Among 9 crystals of space group R3m, I look for an elastic constant C11 of 98.59 GPa within 3.00 GPa. Each candidate is calculated in turn with r2SCAN in GPAW.

For each candidate, earlier calculations provide the mean nearest-neighbour distance, which I list below.

```
candidate,mean nearest-neighbour distance (Å)
GaAlAs2,2.46
ZnAlPSe,2.37
ZnAlSbSe,2.51
GaAlSb2,2.66
Cd2SeS,2.57
NbAg3Te3Se,2.62
NbCu3Te3Se,2.51
AlCdAsSe,2.48
NbAu3Te3Se,2.62
```

Since earlier results for crystals of space group R3m mostly pair a larger mean nearest-neighbour distance with a lower elastic constant C11, I use the mean nearest-neighbour distance to pick which candidate to try.

I begin with GaAlAs2 and find an elastic constant C11 of 144.76 GPa. The result exceeds the target. I therefore choose NbAg3Te3Se, whose mean nearest-neighbour distance is larger at 2.62 Å, and obtain 35.60 GPa. The value lies below the target, so I select AlCdAsSe, with a smaller mean nearest-neighbour distance of 2.48 Å. I find 104.13 GPa. With the result above the target, I move to ZnAlSbSe, whose mean nearest-neighbour distance of 2.51 Å is larger. The calculation gives 99.75 GPa. This crystal matches the target of 98.59 GPa within the tolerance, so it is the one I was looking for. The search took four runs.